Calculations with MACE-MPA-0 in MACE 0.3.16 are used to find, among 11 crystals that contain antimony, one with a shear modulus of 39.49 GPa within 2.00 GPa. Each calculation treats a single candidate. From earlier calculations, the volume per atom of the candidates is as follows.

| candidate | volume per atom (Å³) |
|---|---|
| Al3Ga4InSb8 (P1) | 30.5 |
| AlGaInSb2As (Cm) | 29.7 |
| Li4Cu2GeSb (P-4m2) | 14.6 |
| Al4In4SbAs7 (Pm) | 27.0 |
| TaBi2SbO8 (Immm) | 14.7 |
| Cu3SbS4 (P-43m) | 19.9 |
| Al3Sb2As (P3m1) | 27.6 |
| AlGaInSb3 (Pmn2_1) | 31.8 |
| In4SbAs2P (Pmm2) | 30.3 |
| K2TaSbO6 (P4/mmm) | 13.1 |
| Ga4InSb5 (I-4) | 31.0 |

The selection relies on a trend found earlier for crystals that contain antimony: a larger volume per atom mostly accompanies a lower shear modulus.

The first candidate is In4SbAs2P, whose shear modulus comes out as 20.26 GPa.

Too low a result calls for a smaller volume per atom. The candidate Al4In4SbAs7, at 27.0 Å³, gives 25.03 GPa.

The value lies below the target. Choosing a smaller volume per atom, the next candidate is Cu3SbS4 at 19.9 Å³, giving 18.44 GPa.

Against the expected tendency, Cu3SbS4 lies further from the target than the previous candidate. The volume per atom is thus not the only factor, and the search goes on. Since the value is too low, the search moves to a smaller volume per atom and takes Li4Cu2GeSb (14.6 Å³), which yields 38.81 GPa.

Since this crystal matches the target of 39.49 GPa, the search concludes with it.